Among 14 crystals that contain sulfur, we are looking for one whose effective electron mass is 0.125 mₑ, to within 0.020 mₑ. Each candidate is calculated in turn with HSE06 in VASP 6.6.1.

From earlier calculations, we already know the minimum direct gap of each candidate. The table below lists these values.

| candidate | structure | minimum direct gap (eV) |
|---|---|---|
| HfS2 | P4_2/nmc | 1.6 |
| HgPbSeS | P3m1 | 1.3 |
| SiS2 | I-42d | 4.4 |
| MgHgS2 | I-42d | 2.3 |
| GaCuS2 | I-42d | 2.2 |
| Ga2Au2TeS3 | C2 | 1.6 |
| NaGaS2 | I-42d | 3.8 |
| GaCd2AgS4 | I-42m | 2.1 |
| GeS2 | P4_12_12 | 3.5 |
| ZnCd3TeSe2S | Amm2 | 0.9 |
| Li2CdSnS4 | I-42m | 3.1 |
| GeS2 | I-42d | 3.9 |
| CdPb2SeS2 | P-3m1 | 1.3 |
| ZnS | zinc blende | 3.3 |

Among crystals that contain sulfur, a larger minimum direct gap usually goes with a larger effective electron mass, according to earlier results. This helps us decide which candidate to try next. First up is Ga2Au2TeS3. Its effective electron mass is 0.167 mₑ. That is too high, so next we take a crystal with a smaller minimum direct gap: HgPbSeS, whose minimum direct gap is 1.3 eV. It gives 0.195 mₑ. With HgPbSeS we ended up further from the target, contrary to the rule of thumb. Clearly minimum direct gap does not decide everything, and we continue. We are too high, which points to a crystal with a smaller minimum direct gap. With 0.9 eV, ZnCd3TeSe2S fits, and it gives 0.124 mₑ. With that, this crystal meets the target of 0.125 mₑ, and no further candidates need checking.